We sought the biaxial strain in its plane at which MoTeS (single layer) had a mean nearest-neighbour distance of 2.5227 Å, within 0.0010 Å, and answered the question with PBE in GPAW. No settings other than -2, -1, 0, +1 and +2 % could be used for the runs.

The first run, at −2 %, gave 2.5167 Å.

So far the result had been too low. It is known that stretching a crystal usually moves its atoms apart. The search therefore moved to 0 %, and this gave 2.5303 Å.

A straight line through the last two runs reached the target at about −1.1 %. The nearest available setting was −1 %, which gave 2.5233 Å.

The result was therefore close enough to the target of 2.5227 Å, and no further runs were made.